## Screening crystals of four elements by formation energy

Among 10 crystals of four elements, the one with a formation energy of -2.59 eV/atom, within 0.09 eV/atom, is sought. The formation energy is calculated for one candidate at a time, with PBE in VASP.

Earlier calculations give the following values of mean nearest-neighbour distance for the candidates.

| candidate | structure | mean nearest-neighbour distance (Å) |
|---|---|---|
| Li2CuBr2Cl | P3m1 | 2.55 |
| Al5Sb3AsP | P1 | 2.51 |
| Mg2CdAsCl3 | P4/mmm | 2.67 |
| La3ScCl4O4 | I4mm | 2.51 |
| Rb3K3Ag2O2 | P4mm | 2.96 |
| LaYV2O6 | P4/mmm | 2.09 |
| Ti2TaNbO8 | C2/m | 2.01 |
| Li12IBr2Cl9 | C2/m | 2.58 |
| Ba4SnPbO8 | Cmmm | 2.25 |
| ZrSi2GeO8 | P3m1 | 1.67 |

Among crystals of four elements, a larger mean nearest-neighbour distance has mostly been found together with a higher formation energy. The choice of candidates is guided by this. The first candidate is Al5Sb3AsP. Its formation energy comes out as -0.30 eV/atom. Too high a value is found. Next comes ZrSi2GeO8, whose mean nearest-neighbour distance is smaller, at 1.67 Å. The result is -2.57 eV/atom. The target of -2.59 eV/atom is met by this crystal. The search stops here.